We search 10 crystals of space group P3m1 that contain silicon for one with a c-axis product of resistivity and mean free path of 35.979 ×10⁻¹⁶ Ω m², give or take 0.600 ×10⁻¹⁶ Ω m², running PBEsol in Quantum ESPRESSO for one candidate at a time. The table lists the Fermi velocity of every candidate, taken from earlier calculations.

```
candidate	mean Fermi velocity (×10⁵ m/s)
NbMoSiC	2.754
ZrNbSi	4.404
TiMoSi	3.143
TaNbSi	5.385
VMoSiC	2.521
RuMoSiC	2.261
TiWSi	2.186
WMoSiC	4.422
HfMoSi	4.183
NbMoSi	5.465
```

For crystals of space group P3m1 that contain silicon, earlier results link a higher Fermi velocity to a smaller c-axis product of resistivity and mean free path in most cases. That guides which candidate comes next.

Starting candidate ZrNbSi. Result: 19.399 ×10⁻¹⁶ Ω m². Too low. We pick TiWSi with a lower Fermi velocity of 2.186 ×10⁵ m/s and obtain 35.596 ×10⁻¹⁶ Ω m². This crystal is the one the search looks for, so it stops here.